Locating the pressure that yields a desired band gap for Mg2SiO4 (spinel)

This section locates the pressure at which the calculated band gap of Mg2SiO4 (spinel) equals 5.183 eV, within 0.020 eV. All runs use PBEsol in VASP. Calculations are available only at 0, 2.5, 5 and 7.5 GPa.

A first calculation at 2.5 GPa returns 5.063 eV. This is too low, and one run does not show which direction raises it. A second run at 7.5 GPa gives 5.312 eV. Linear estimation from the two latest runs gives about 4.9 GPa. The nearest available setting is 5 GPa, which returns 5.190 eV. The result is close enough to the target of 5.183 eV, so no further runs are needed.